Search among crystals that contain silicon for a set minimum direct gap

Search among 12 crystals that contain silicon for a minimum direct gap of 5.65 eV, tolerance 0.09 eV. Method: PBE+D3 in CP2K 2026.2, one candidate per run.

The table lists the known mean atomic mass of each candidate.

```
candidate        mean atomic mass (u)
SiS2 (C2)                       30.74
ZnSiN2 (P3m1)                   30.37
SiSe2 (C2)                      62.01
SiC (R3m)                       20.05
SiO2 (R32)                      20.03
SiSnSe4 (P2)                    77.11
SrAlSiH (P3m1)                  35.92
SiSnC2 (P6_3mc)                 42.70
MgSiP2 (I-42d)                  28.58
Si3Ge3N8 (P-6)                  29.59
SiGeO4 (Cmmm)                   27.45
Si7SnC8 (P3m1)                  25.71
```

Earlier results on crystals that contain silicon are used here. In that group, the minimum direct gap is mostly smaller where the mean atomic mass is higher.

First candidate: SrAlSiH. Its minimum direct gap is 1.40 eV. Too low. Next is a crystal with a lower mean atomic mass: SiC, at 20.05 u. It gives 3.24 eV. Too low. We choose SiO2, with a lower mean atomic mass of 20.03 u. It gives 5.63 eV. This crystal fits the target 5.65 eV. The search ends here, after three runs.